Target: a lattice parameter c of 58.3715 Å for InBiSb2Te6 (R3m), within 0.0600 Å. Setting: pressure. Method: LDA in CP2K 2026.2. Runs can be done only at 0, 0.5, 1 and 2 GPa, and at no other settings.

The first run, at 0 GPa, gives 58.8388 Å. 1 GPa comes next, because the value is too high and pressure usually shortens the lattice parameters. This run gives 58.1868 Å. A linear estimate from the last two runs points to about 0.72 GPa. The closest setting we can use is 0.5 GPa, and it gives 58.4941 Å. No setting hits the target. 0.5 GPa and 1 GPa are neighbouring settings whose results bracket 58.3715 Å, but neither is within tolerance. The closer one is 0.5 GPa, at 58.4941 Å, and a straight line between the two results crosses 58.3715 Å at about 0.70 GPa.